The task: find which of 12 films with (0001) faces reaches a surface energy of 1.40 J/m², within 0.07 J/m², calculating one candidate at a time with PET-OMat-S in UPET 0.3.1.

For each candidate, the mean nearest-neighbour distance is known from earlier calculations:

```
candidate      crystal structure    film  mean nearest-neighbour distance (Å)
In3Ni2(0001)               P-3m1  10.7 Å                                 2.65
Pt2Rh(0001)            CdI2 type   6.8 Å                                 2.74
FeRu3(0001)             P6_3/mmc   8.3 Å                                 2.51
Mn3Pt(0001)             P6_3/mmc   4.0 Å                                 2.43
LiMg2(0001)             P6_3/mmc   7.6 Å                                 3.07
MnNiO3(0001)                 R-3   4.6 Å                                 1.89
Na3Sb(0001)             P6_3/mmc  19.1 Å                                 3.13
Sc(0001)                     hcp  15.3 Å                                 3.15
Li2MgPb(0001)           P6_3/mmc  17.3 Å                                 2.88
Ir2Ru(0001)            CdI2 type  20.1 Å                                 2.67
NbSi2(0001)               P6_422  11.0 Å                                 2.57
Al3Ni2(0001)               P-3m1  14.8 Å                                 2.43
```

For films with (0001) faces, earlier results link a larger mean nearest-neighbour distance to lower values of surface energy in most cases, which guides the choice of candidate.

The first candidate is Al3Ni2(0001), with a surface energy of 1.67 J/m². This is above the target. A candidate with a larger mean nearest-neighbour distance should help, and NbSi2(0001) has one, at 2.57 Å. Its result is 1.87 J/m². Against the rule of thumb, NbSi2(0001) moved the result away from the target. The mean nearest-neighbour distance alone does not decide, and the search continues. Being too high, the result led to the choice of Pt2Rh(0001), a crystal with a larger mean nearest-neighbour distance of 2.74 Å, which yielded 1.35 J/m². That meets the target of 1.40 J/m², and the search stops after three runs.